At which biaxial strain in the (100) plane does the volume per atom of ZrTiSe4 (P2/m) reach 22.68 Å³, within 0.03 Å³? We answer this with PBE+D3(BJ) calculations in VASP. The available settings are -1, -0.5, 0, +0.5 and +1 %, and no others can be used for a run.

We begin with 0 %, which gives 22.35 Å³. The current value is too low, and since stretching a crystal usually gives it more volume, we choose +1 % for the next run. It yields 22.68 Å³. That is within the tolerance, and the search ends here.